### A target shear modulus among crystals of four elements

We look for a crystal among 14 crystals of four elements whose shear modulus is 85 GPa, to within 3 GPa. Candidates are calculated one by one with PET-OMat-S in UPET. The mean nearest-neighbour distance of each candidate is known from earlier calculations and is listed below.

| candidate | structure | mean nearest-neighbour distance (Å) |
|---|---|---|
| Al2Ga2Sb3P | Cmm2 | 2.54 |
| Zr2VPd3Si3 | Amm2 | 2.53 |
| Hf2NbFeO8 | Cmm2 | 2.03 |
| LuScBiP | P2_1/m | 2.77 |
| Ta4Fe2IrOs | R-3m | 2.71 |
| In2NiSnO6 | P-6m2 | 2.04 |
| NiCu2Ru3Mo2 | C222 | 2.61 |
| Ga6As3PN2 | P1 | 2.15 |
| Y2Zn4CoPb4 | Pmm2 | 2.88 |
| K3BaSe2I | P4/mmm | 3.38 |
| InCuSeS | Cc | 2.40 |
| TiTa2MoO8 | Imm2 | 2.01 |
| Fe2CoNiB4 | Pmm2 | 1.96 |
| Ti4Nb4Si5Ge3 | Pm | 2.61 |

We rely on a trend seen in earlier results for crystals of four elements. Those with a larger mean nearest-neighbour distance mostly have a lower shear modulus.

First we calculate Ti4Nb4Si5Ge3, which gives 53 GPa.

Since the value falls short of the target, Ga6As3PN2 was taken next because of its smaller mean nearest-neighbour distance of 2.15 Å. The result is 53 GPa.

Too low. Moving to a smaller mean nearest-neighbour distance, the search takes Fe2CoNiB4, at 1.96 Å, which returns 142 GPa.

A linear estimate from the last two results points to a mean nearest-neighbour distance of about 2.08 Å. The closest candidate left is In2NiSnO6, at 2.04 Å. It gives 21 GPa.

The value lies below the target. The next candidate, TiTa2MoO8, has a smaller mean nearest-neighbour distance of 2.01 Å and yields 85 GPa.

That matches the target of 85 GPa, so this crystal is the one sought.